Our question: among 11 crystals of space group P3m1, which one has an estimated Vickers hardness of 4.7 GPa, to within 0.1 GPa? Each candidate is calculated separately with PBEsol in VASP. The following table collects the bulk modulus of each candidate from earlier calculations.

| candidate | bulk modulus (GPa) |
|---|---|
| Ga2InAsN2 | 108.4 |
| Al3SbAsP | 67.7 |
| GaAlSb2 | 52.8 |
| AlGa2SbP2 | 70.9 |
| GaAlAs2 | 71.0 |
| Al3Sb2As | 58.0 |
| AlGaIn2Sb4 | 47.0 |
| GaAlP2 | 85.8 |
| Ga6As5P | 72.1 |
| Ga3InSb2As2 | 55.7 |
| Ga3P2N | 98.9 |

Among crystals of space group P3m1, earlier results show that the estimated Vickers hardness is mostly higher when the bulk modulus is higher. This guides our choice of candidate. Our first calculation is for AlGaIn2Sb4, with a result of 3.5 GPa. The result is below the target. Following the rule of thumb, we move to a higher bulk modulus and choose Al3Sb2As (58.0 GPa), which gives 4.7 GPa. This lies within the tolerance, so the search ends with this crystal.